I looked for the pressure that brings the mean nearest-neighbour distance of BaSrRu2O6 (Imm2) to 2.07 Å, within 0.01 Å, using PBEsol in SIESTA and trying one setting after another. The settings open to us are 0, 5, 10 and 20 GPa, and no other values can be run.

The first setting was 0 GPa, with a result of 2.11 Å. Since the value was too high and pressure usually brings the atoms closer together, the sensible next step was 10 GPa. It gave 2.07 Å. Since this lies within the tolerance, the search was complete after two runs.